The aim is to find the share of Al replaced by Sc that brings the Poisson's ratio of AlN (zinc blende) to 0.342, within 0.002. This is done by a sequence of calculations with PET-OMat-S in UPET. The settings open to calculation are restricted to 0, 25, 50, 75 and 100 %.

A first calculation is made at 0 %, giving 0.230. A value that is too low was obtained in the first run, which used the end point of the range of settings. The remaining settings all lie on one side of it, and 50 % is taken next. It gives 0.325. Although the value moved towards the target, it did not reach it. The setting is therefore taken further, to 100 %, which gives 0.342. The deviation from the target of 0.342 is within the tolerance, so the search stops here, after three runs in all.